A screen of crystals that contain cobalt for a target density of states near the Fermi level

The target is a density of states near the Fermi level of 0.46 states/eV per atom, within 0.03 states/eV per atom. The candidates are 9 crystals that contain cobalt. One candidate at a time is calculated with PBE in GPAW 26.7.0. The structures used here come from an earlier relaxation with PBEsol.

The table gives the known mean atomic mass for every candidate.

\begin{tabular}{lrr}
\hline
candidate & structure & mean atomic mass (u) \\
\hline
CoRu & Pmm2 & 80 \\
CrCoBr4 & Cmmm & 72 \\
CoCuW2 & P4/mmm & 123 \\
CoNiGeS4 & Cm & 45 \\
CoNiRu & P3m1 & 73 \\
Al4Co & I4/m & 33 \\
Al5Co3 & Pm & 39 \\
CoRu3 & Pmm2 & 91 \\
HfCoNiSi2 & I-4m2 & 70 \\
\hline
\end{tabular}

Among crystals that contain cobalt, a higher mean atomic mass mostly goes with a higher density of states near the Fermi level. This rule comes from earlier results. It is used to pick the next candidate.

The first candidate is CoRu3. Its density of states near the Fermi level comes out as 1.01 states/eV per atom. This is above the target. The next candidate should have a lower mean atomic mass. The choice is CoNiGeS4 (45 u), which gives 0.46 states/eV per atom. This crystal meets the target of 0.46 states/eV per atom. The search ends here.